At which pressure does the band gap of GaCuSeS (Cc) come to 0.73 eV, within 0.02 eV? This was determined from PBE calculations in CP2K. All calculations were performed on structures relaxed beforehand with PBEsol. Only the settings 0, 2, 4 and 8 GPa are accessible in the present set of runs.

We started at 0 GPa, which gives 0.52 eV.

4 GPa was tried next, because the first run, made at the end of the range of settings, gave a value that was too low and left candidates on one side only. It gave 0.74 eV.

No further settings were tried, as this value falls within the tolerance. The search thus required two runs.